We look for a Young's modulus of 79 GPa, within 7 GPa, among 12 crystals that contain strontium. Each candidate is calculated in turn with PBEsol in the unnamed plane-wave code. From previous calculations, the volumes per atom of the candidates are:

| candidate | structure | volume per atom (Å³) |
|---|---|---|
| SrHfP2 | R-3m | 21.858 |
| BaSrCu2S2F2 | P4mm | 17.232 |
| SrTi2SnO6 | P4/mmm | 11.826 |
| SrNbO3 | cubic perovskite | 12.973 |
| SrMgGe | P-6m2 | 27.455 |
| SrCa2O3 | Immm | 15.506 |
| BaSr2Pt3Sb3 | R32 | 27.099 |
| Sr2NiCuSb2 | P-6m2 | 24.900 |
| Ba2SrCaLi4Bi4 | C2/m | 29.248 |
| SrAlGaGe2O8 | P3 | 14.882 |
| Na2SrCdSb2 | Pmc2_1 | 28.744 |
| SrMgSi | P-6m2 | 26.932 |

In previous results for crystals that contain strontium, the Young's modulus is mostly lower when the volume per atom is larger. That trend guides which candidate to try.

1. We start with Na2SrCdSb2. Its Young's modulus comes out as 40 GPa.
2. Since the value lies below the target, we take Sr2NiCuSb2, whose volume per atom is smaller at 24.900 Å³. Its result is 82 GPa.

Since this lies within the tolerance, the search ends with this crystal.